Finding the biaxial strain in the (001) plane that gives NaYBi (I4/mmm) a chosen density

At which biaxial strain in the (001) plane does the density of NaYBi (I4/mmm) reach 6.30 g/cm³, within 0.02 g/cm³? Calculations with PBE in VASP 6.6.1 answer this. Runs can be made at -4.5, -3, -1.5 and 0 % only.

At 0 %, the first result is 6.01 g/cm³. So far the value was too low. The search moved to -1.5 % because stretching a crystal usually lowers its density. This run gave 6.15 g/cm³. By a linear estimate, the target lies at about -3.1 %. The run is made at -3 %, the nearest possible setting. It yields 6.30 g/cm³. This is within the tolerance, and the search ended.